Search over pressure for a target lattice parameter b of CdPb4Te5 (C2/m)

Calculations with PBEsol, performed in VASP, were used to establish at which pressure the lattice parameter b of CdPb4Te5 (C2/m) came to 4.3538 Å within a tolerance of 0.0070 Å. The calculations were restricted to 0, 1.5, 3, 4.5 and 6 GPa, and no other settings were available.

A first calculation was carried out at 0 GPa and gave 4.4963 Å.

The current value was too high, and because pressure usually shortens the lattice parameters, the search turned to the side this implied. At 3 GPa the result was 4.4161 Å.

A straight line through the last two results reached the target at about 5.3 GPa. The nearest available setting was 6 GPa, which gave 4.3551 Å.

This met the target of 4.3538 Å within the tolerance, and no further runs were made.